Calculations with PET-OMat-S in UPET were used to find the strain along [001] under uniaxial stress at which ZnSe (zinc blende) attains a transverse strain of 0.4 %, within 0.1 %. Results can be obtained at -2, -1, +1 and +2 %, and at no other settings.

A first run was made at -2 % and gave 0.7 %. The result up to this point was too high. This, together with the fact that a crystal that is stretched in one direction usually shrinks across it, led to -1 % being calculated next, and 0.4 % was obtained. With this, the target was reached to within the tolerance after two runs in total.